# Adjusting pressure to reach a target band gap in ZnCl2 (R-3m)

For ZnCl2 (R-3m), the pressure is sought at which the band gap equals 4.908 eV to within 0.004 eV. The calculations employ r2SCAN+D3(BJ) and were run in GPAW. The structures used here were relaxed beforehand with PBE+D3(BJ). Only the settings 0, 0.5, 1 and 1.5 GPa are open to calculation in the present work.

The initial run was made at 0 GPa and produced 4.915 eV.

The first run used the setting at one end of the range, and its value came out too high. That leaves only the settings on one side, so 0.5 GPa is tried next. It gives 4.896 eV.

The available settings do not permit a result within the tolerance. The results for 0 GPa and 0.5 GPa, which are adjacent, bracket the target of 4.908 eV without either falling inside the tolerance. The setting 0 GPa comes nearest, with 4.915 eV, and linear interpolation gives an estimate of about 0.18 GPa for the target.